Which of these 8 crystals that contain indium has a minimum direct gap of 1.394 eV, within 0.070 eV? We calculate the minimum direct gap for one candidate at a time, using RPBE in GPAW. The crystal structures themselves come from an earlier relaxation with PBEsol, a separate method.

Here is the mean atomic mass of each candidate, which is already known:

| candidate | mean atomic mass (u) |
|---|---|
| AlIn2As3 (P3m1) | 80.23 |
| AlIn3O6 (R3) | 46.74 |
| AlInAs2 (R3m) | 72.91 |
| Ga2InN3 (P3m1) | 49.38 |
| In2Au2S3O3 (C2) | 76.78 |
| In2Si2O7 (C2/m) | 36.16 |
| Sc2InN3 (P3m1) | 41.13 |
| In3AsP2 (P3m1) | 80.22 |

Here is a helpful pattern from earlier results: among crystals that contain indium, the minimum direct gap mostly falls as the mean atomic mass rises. So we let the mean atomic mass guide our choice.

The first candidate is AlIn2As3, which gives 0.372 eV. Since the result is too low, the next candidate should have a lower mean atomic mass. We take Ga2InN3 (49.38 u) and get 0.533 eV. Too low. So we look for a lower mean atomic mass and choose In2Si2O7, at 36.16 u. Its result is 3.117 eV. The linear estimate from the last two results is a mean atomic mass of about 44.98 u. Among those left, AlIn3O6 is nearest at 46.74 u, and its result is 2.013 eV. Here the search comes to an end without a hit. To see why, look at the range: based on what we have computed and the rule behind the search, the mean atomic mass should sit between 46.74 u and 49.38 u. Every candidate still left lies outside it. Of the crystals we did compute, AlIn3O6 came closest, with 2.013 eV.